The search covers 12 films that contain boron. Ionisation energy is calculated successively with LDA in VASP until a value within 0.080 eV of 6.182 eV is found.

Values of the band gap, known from earlier calculations, are:

| candidate | crystal structure | film | band gap (eV) |
|---|---|---|---|
| AlBAs2(11-20) | R3m | 9.1 Å | 0.339 |
| BN(110) | zinc blende | 5.1 Å | 2.391 |
| InBP2(11-20) | R3m | 3.6 Å | 1.135 |
| BP(110) | zinc blende | 6.4 Å | 0.473 |
| LiBSe2(11-20) | P3m1 | 8.8 Å | 1.225 |
| Al2InBSb4(11-20) | R3m | 10.5 Å | 0.301 |
| AlB3As2P2(11-20) | R3m | 8.5 Å | 0.319 |
| B2PN(11-20) | R3m | 5.8 Å | 1.044 |
| B6AsP2N3(10-10) | P31m | 13.0 Å | 0.161 |
| Ga3B2N5(110) | – | 8 Å, B at the surface | 1.296 |
| InBAs2(11-20) | R3m | 7.5 Å | 0.422 |
| NbBO4(110) | I4_1/amd | 8.7 Å | 2.762 |

The choice of the next candidate follows a trend seen in earlier results for films that contain boron: a larger band gap mostly comes with a higher ionisation energy.

1. The search starts with AlB3As2P2(11-20), which gives 5.303 eV.
2. Too low. Next candidate with a larger band gap: InBP2(11-20) (1.135 eV), result 5.546 eV.
3. Since the value is below the target, Ga3B2N5(110) is chosen for its larger band gap (1.296 eV). Result: 6.237 eV.

With 6.237 eV, Ga3B2N5(110) meets the target of 6.182 eV after three runs.